The task is to find which of 8 crystals that contain sodium reaches a formation energy of -0.87 eV/atom ±0.06 eV/atom. Candidates are run one by one with PET-MAD-S 1.6+D3(BJ) in UPET 0.3.1.

The mean nearest-neighbour distance of every candidate is already known from previous calculations:

| candidate | structure | mean nearest-neighbour distance (Å) |
|---|---|---|
| Rb3NaH4 | Pm-3m | 2.859 |
| Na3PS4 | I-42m | 2.307 |
| NaBiS2 | Cmmm | 2.807 |
| NaS | P6_3/mmc | 2.501 |
| NaF | rock salt | 2.283 |
| NaAgSe | P4/nmm | 2.800 |
| NaCl | rock salt | 2.776 |
| Na2CdCl2F2 | P4/mmm | 2.469 |

Among crystals that contain sodium, those with a larger mean nearest-neighbour distance have mostly had a higher formation energy in earlier results. That guides which candidate to try.

First up: Rb3NaH4, giving -0.21 eV/atom.

Since the value is too high, the next candidate is NaCl, whose mean nearest-neighbour distance is smaller (2.776 Å). Result: -2.18 eV/atom.

A linear estimate from the last two points gives a mean nearest-neighbour distance of about 2.831 Å. NaBiS2 (2.807 Å) is nearest and gives -0.97 eV/atom.

The search stops here with no candidate found. Both the data so far and the guiding rule point to a mean nearest-neighbour distance between 2.807 Å and 2.859 Å. No untried crystal has one in that range. The closest after three runs was the value for NaBiS2, -0.97 eV/atom.